The runs below search 8 crystals of space group C2/m for one whose effective hole mass is 1.884 mₑ, allowing 0.060 mₑ either way. Each run covers one candidate and uses PBEsol in SIESTA. All crystal structures in this set come from an earlier relaxation with PBE. The table below lists the band gap of each candidate, taken from earlier calculations.

```
candidate   band gap (eV)
YAl5N6              1.669
LaY5Nb2O14          2.853
ScAlO3              3.944
Al2Ga2SiO8          3.054
ZrPt2SnS8           0.419
Zn2P2O7             3.709
Ca4TeCI2            0.978
Sc2AlInN4           1.520
```

For crystals of space group C2/m, the band gap and the effective hole mass have mostly risen together in earlier results. Those with a larger band gap tend to have a larger effective hole mass, and this guides the choice.

1. Al2Ga2SiO8 is calculated first, with a result of 3.422 mₑ.
2. Too high, so the next choice is Ca4TeCI2, whose band gap is smaller (0.978 eV). The result is 1.898 mₑ.

It matches the target of 1.884 mₑ, so the search ends here.